The lattice parameter a of HfNiSn (half-Heusler) depends on the pressure. We look for the setting that gives 6.0073 Å, within 0.0080 Å. Each run uses PW91 in GPAW. We can run the calculation only at 0, 4, 8 and 12 GPa.

At 0 GPa the calculation gives 6.1139 Å. Here pressure usually shortens the lattice parameters. Our result is too high, so 8 GPa is the sensible next step. It yields 6.0025 Å. We are within the tolerance now, and the search stops after two runs.